Which of 14 films that contain indium has an ionisation energy of 5.31 eV, within 0.07 eV? We calculate the ionisation energy one candidate at a time with HSE06 in VASP 6.6.1. Before the calculations, the structures were relaxed using PBE.

For each candidate, the band gap is already known from earlier calculations:

| candidate | crystal structure | film | band gap (eV) |
|---|---|---|---|
| InCuSe2(100) | Pmn2_1 | 4.1 Å | 1.36 |
| In2S3(0001) | R-3c | 11.9 Å | 1.74 |
| Sc2InN3(10-10) | P-3m1 | 11.3 Å | 0.85 |
| YScInN3(110) | – | 10 Å, Y at the surface | 1.61 |
| InAs(110) | zinc blende | 6.5 Å | 1.11 |
| InCuTe2(11-20) | P3m1 | 4.4 Å | 1.91 |
| Ga2In2AsP3(11-20) | R3m | 8.2 Å | 1.99 |
| In3SbP2(010) | Imm2 | 13.1 Å | 1.01 |
| In3SbAsP(100) | Imm2 | 11.1 Å | 1.04 |
| GaInP2(11-20) | P3m1 | 6.1 Å | 1.79 |
| In2SbP(110) | – | 8 Å, Sb at the surface | 1.26 |
| AlIn4As2P3(11-20) | R3m | 6.3 Å | 1.22 |
| LiInTe2(11-20) | P3m1 | 9.2 Å | 1.83 |
| InAlN2(11-20) | P3m1 | 8.3 Å | 2.01 |

Among films that contain indium, a larger band gap has mostly gone with a higher ionisation energy in earlier results. We use this to pick candidates. The first candidate is In2S3(0001), with an ionisation energy of 7.40 eV. The value is above the target. The next candidate should have a smaller band gap. Sc2InN3(10-10) has 0.85 eV, and it gives 4.14 eV. Drawing a straight line through the latest two results gives a band gap of about 1.17 eV. We calculate AlIn4As2P3(11-20) (1.22 eV) and obtain 5.60 eV. The last two results point, on a straight line, to a band gap of about 1.15 eV. The nearest remaining crystal is InAs(110), with 1.11 eV, giving 5.29 eV. That matches the target of 5.31 eV, so this is the crystal sought.